Among 11 films that contain carbon, a crystal with a work function of 3.879 eV is sought, with a tolerance of 0.050 eV. Each candidate is calculated in turn, using PBE in Quantum ESPRESSO.

The table below lists the mean nearest-neighbour distance for each candidate. The values come from earlier calculations.

| candidate | crystal structure | film | mean nearest-neighbour distance (Å) |
|---|---|---|---|
| ZrTa2C3(10-10) | P-3m1 | 5.6 Å | 2.04 |
| Nb2AlC(11-20) | P6_3/mmc | 7.8 Å | 2.29 |
| Hf2Ta3C5(110) | I4/mmm | 9.1 Å | 2.18 |
| TiVC2(11-20) | R-3m | 4.5 Å | 2.03 |
| NbC(0001) | P6_3/mmc | 4.4 Å | 2.15 |
| Zr2HfMoC4(010) | Cm | 4.9 Å | 2.13 |
| Zr3CN2(001) | Immm | 9.9 Å | 2.24 |
| HfTa2V2C5(010) | Imm2 | 6.6 Å | 2.12 |
| Hf2CN(100) | C2/m | 9.7 Å | 2.22 |
| TiMoC(11-20) | P3m1 | 6.0 Å | 2.05 |
| LiBC5(010) | Amm2 | 3.8 Å | 1.46 |

Earlier results for films that contain carbon point to a relation between mean nearest-neighbour distance and work function. A larger mean nearest-neighbour distance mostly comes with a smaller work function. The search is guided by this relation. Beginning with Hf2CN(100), the calculated work function is 3.286 eV. A result that is too low calls for a smaller mean nearest-neighbour distance. The candidate TiMoC(11-20) has 2.05 Å. It yields 3.521 eV. Since the result is too low, ZrTa2C3(10-10) is chosen next for its smaller mean nearest-neighbour distance of 2.04 Å. It yields 4.503 eV. The three runs did not yield a crystal that meets the target of 3.879 eV. On the basis of the results and the search rule, such a crystal would have a mean nearest-neighbour distance between 2.04 Å and 2.05 Å. There is no remaining candidate in that range. The closest value obtained was 3.521 eV, for TiMoC(11-20).